Calculations with GFN1-xTB in tblite were used to locate the biaxial strain in the (001) plane at which the volume per atom of GeSn (Pmna) came to 28.178 Å³, within 0.020 Å³. Only the settings -0.5, 0, +0.5 and +1 % were available for the calculations.

At +1 %, the initial run resulted in 28.479 Å³. The result was too high, so the next setting was taken on the side indicated by the relation that stretching a crystal usually gives it more volume. +0.5 % was then calculated, giving 28.378 Å³.

Drawing a straight line through the last two points gave an estimate of about -0.49 %. The nearest available setting was -0.5 %, which gave 28.171 Å³. The target was met at -0.5 %, with 28.171 Å³, after three runs.